The task is to find, among 10 crystals of space group Cmm2 that contain oxygen, one with a Debye temperature of 585.43 K to within 5.00 K. Candidates are calculated one by one with PBEsol in VASP 6.6.1. Earlier calculations give the mean nearest-neighbour distance of every candidate, as set out in the following table.

| candidate | mean nearest-neighbour distance (Å) |
|---|---|
| HfSiSn2O8 | 1.91 |
| HfSiGeSnO8 | 1.87 |
| Si2GeSnO8 | 1.82 |
| Hf2GeSnO8 | 1.98 |
| Hf2SiGeO8 | 1.87 |
| SiGeSn2O8 | 1.87 |
| TaNbW2O8 | 1.99 |
| SiGePb2O8 | 1.89 |
| HfGe2SnO8 | 1.93 |
| Zr2GeSnO8 | 1.98 |

Among crystals of space group Cmm2 that contain oxygen, a larger mean nearest-neighbour distance has mostly gone with a lower Debye temperature in earlier results, and the choice is guided by this.

Starting with TaNbW2O8, one obtains 531.32 K. With the result below the target, Hf2GeSnO8 follows, having a mean nearest-neighbour distance of 1.98 Å, which is smaller. Its result is 529.25 K. Contrary to the rule of thumb, Hf2GeSnO8 lies further from the target, which shows that the mean nearest-neighbour distance is not all that counts. With the result below the target, HfGe2SnO8 follows, having a mean nearest-neighbour distance of 1.93 Å, which is smaller. Its result is 583.77 K. The result falls within the tolerance of the target, so this is the crystal being sought.